### A crystal with the wanted surface energy among films with (110) faces that contain tin

We looked for a crystal with a surface energy of 0.63 J/m², give or take 0.03 J/m², among 12 films with (110) faces that contain tin. Candidates were calculated one by one with MACE-MPA-0 in MACE 0.3.16.

From earlier calculations, the candidates have the following values of mean nearest-neighbour distance:

| candidate | crystal structure | film | mean nearest-neighbour distance (Å) |
|---|---|---|---|
| ZnCo2Sn(110) | P4/mmm | 8.6 Å | 2.549 |
| FeRu2Sn(110) | Heusler | 8.7 Å | 2.640 |
| SnTe(110) | rock salt | 11.3 Å | 3.086 |
| Si2Sn(110) | I4/mmm | 11.8 Å | 2.627 |
| SrSnP(110) | P4/nmm | 9.2 Å | 2.673 |
| ZrSnS4(110) | Imma | 10.3 Å | 2.480 |
| ZnFeNiSn(110) | P4mm | 4.3 Å | 2.535 |
| CdSnSe2(110) | P4/mmm | 11.6 Å | 2.807 |
| GeSnTe2(110) | P4/mmm | 9.1 Å | 3.013 |
| HfSnS4(110) | Imma | 10.4 Å | 2.489 |
| LiInSn(110) | half-Heusler | 9.4 Å | 2.925 |
| InSn(110) | P4/mmm | 4.7 Å | 3.269 |

The choice is guided by earlier results for films with (110) faces that contain tin, where the surface energy is mostly lower when the mean nearest-neighbour distance is larger.

A first calculation for InSn(110) gives a surface energy of 0.34 J/m².

Since that is too low, we pick SnTe(110), whose mean nearest-neighbour distance is smaller at 3.086 Å. Its result is 0.29 J/m².

Against the rule of thumb, SnTe(110) moved the result away from the target. The mean nearest-neighbour distance clearly isn't the whole story, so the search goes on. Since that is too low, we pick LiInSn(110), whose mean nearest-neighbour distance is smaller at 2.925 Å. Its result is 0.42 J/m².

Drawing a straight line through the last two points, the target should sit near a mean nearest-neighbour distance of 2.665 Å. SrSnP(110) is nearest among those left, with 2.673 Å, and comes out at 0.38 J/m².

With SrSnP(110), the result moved away from the target instead of toward it. The mean nearest-neighbour distance isn't all that counts, so we go on with the search. Since that is too low, we pick ZnFeNiSn(110), whose mean nearest-neighbour distance is smaller at 2.535 Å. Its result is 0.62 J/m².

This is the crystal the search was after, found after five runs.